Which of the crystals that contain tin comes closest to the target effective electron mass

We set out to find which of 10 crystals that contain tin has an effective electron mass of 0.112 mₑ, within 0.009 mₑ, calculating the effective electron mass with PBEsol in CP2K 2026.2 for one candidate at a time. Earlier calculations have already given the band gap for every candidate, and these values are collected in the following table.

```
candidate,band gap (eV)
Si9Ge2Sn (Cm),0.38
HfSn2N4 (Pm),0.81
Zn4SiSnO8 (F-43m),1.17
Sr3SnTe4 (Pm-3m),0.64
ZrSnPb2O6 (P4mm),2.25
BaSrTiSnO6 (F-43m),2.73
Rb2SnPbCl6 (P4/m),1.57
Si5SnC6 (P3m1),0.79
Nb2SnO6 (R3),2.10
GeSnO4 (R-3m),1.55
```

Within crystals that contain tin, earlier results show the band gap and the effective electron mass rising together for the most part, with a larger band gap mostly meaning a larger effective electron mass, and this informed the order of the search.

We began with GeSnO4 and obtained an effective electron mass of 0.274 mₑ. The result was too high. We therefore chose a candidate with a smaller band gap, Zn4SiSnO8 with 1.17 eV, and obtained 0.230 mₑ. That was higher than wanted, so the search continued with Si5SnC6, which has a smaller band gap at 0.79 eV. Its result was 0.412 mₑ. The value for Si5SnC6 went the wrong way, contrary to the rule we had assumed, so other influences besides the band gap must play a part. We kept searching. With the value above the target, we moved to Sr3SnTe4, whose band gap of 0.64 eV is smaller, and found 0.109 mₑ. With this result the sought crystal had been found, and no further candidates were examined.